At which strain along [0001] under uniaxial stress does the density of Na2TaNbO6 (R-3) reach 5.87 g/cm³, within 0.01 g/cm³? This is answered with PET-MAD-S 1.6 calculations in UPET. Runs are available only at -3, -2, -1 and 0 %.

At 0 % the result is 5.84 g/cm³. The result so far is too low, and stretching a crystal usually lowers its density. This points to -2 %, which gives 5.90 g/cm³. From a straight line through the two latest results, the target is expected near -1.0 %. At -1 %, the nearest setting available, the result is 5.87 g/cm³. The run at -1 % meets the target of 5.87 g/cm³ with 5.87 g/cm³, after three runs.

Complete run log, in sequence:

| strain (%) | density (g/cm³) |
|---|---|
| 0 | 5.84 |
| -2 | 5.90 |
| -1 | 5.87 |